Target formation energy among crystals that contain zinc

Target: formation energy of -1.434 eV/atom (tolerance 0.050 eV/atom). Candidates: 9 crystals that contain zinc. Method: PBE, VASP 6.6.1, one candidate per run.

Earlier calculations give the following mean nearest-neighbour distance for each candidate.

| candidate | mean nearest-neighbour distance (Å) |
|---|---|
| ZnSnO3 (Pnma) | 2.0420 |
| ZnO (zinc blende) | 2.0043 |
| La2ZnNiS6 (R-3) | 2.4474 |
| ZnNi3C (Pm-3m) | 2.0431 |
| HfZn2PbO6 (R3) | 2.0365 |
| ZnSn2SeS2 (P3m1) | 2.5587 |
| Zn2AlCu3 (P4/mmm) | 2.5686 |
| MgZn5TeS5 (P3m1) | 2.3979 |
| ZnCd3Se4 (P3m1) | 2.6086 |

Among crystals that contain zinc, a larger mean nearest-neighbour distance has mostly gone with a higher formation energy in earlier results, and the search uses this. The search starts with MgZn5TeS5, which gives -0.754 eV/atom. Too high. Next candidate with a smaller mean nearest-neighbour distance: ZnNi3C (2.0431 Å), result -0.082 eV/atom. For ZnNi3C, the deviation from the target increased despite the trend in mean nearest-neighbour distance. The rule of thumb does not hold in every case. Since the value is above the target, ZnO is chosen for its smaller mean nearest-neighbour distance (2.0043 Å). Result: -1.430 eV/atom. Search complete: this crystal meets -1.434 eV/atom.